The task is to determine the share of Mg replaced by Cd that brings the density of Mg3As2 (Pn-3m) to 5.0 g/cm³ ± 0.2 g/cm³, by calculations with LDA in VASP. No setting other than 0, 16.7, 50, 83.3 and 100 % is available for a run.

At 83.3 %, the starting point, the result is 6.1 g/cm³. A second point is needed, as the first is too high and says nothing about the trend. At 16.7 % the value is 3.9 g/cm³. A straight line through the last two runs reaches the target at about 50 %. The nearest available setting is 50 %, which gives 5.0 g/cm³. This is within the tolerance, and the search ends.